For Ga2SeS2 (Imm2), the biaxial strain in the (100) plane is sought at which the band gap equals 0.917 eV within 0.006 eV. The search uses r2SCAN as implemented in VASP. Prior to these calculations, all structures had been relaxed using PBE. It should be borne in mind that the workflow permits runs at -1.2, 0, +1.2 and +2.4 % alone.

Run one is made at 0 % and gives 0.883 eV.

That is too low, but which way to go is not yet known from one run. A trial at +2.4 % gives 0.796 eV.

On a linear estimate from the two most recent runs, the target lies near -0.9 %. A run at -1.2 %, the nearest available setting, gives 0.919 eV.

That lies within tolerance of the target of 0.917 eV, and the search stops after three runs.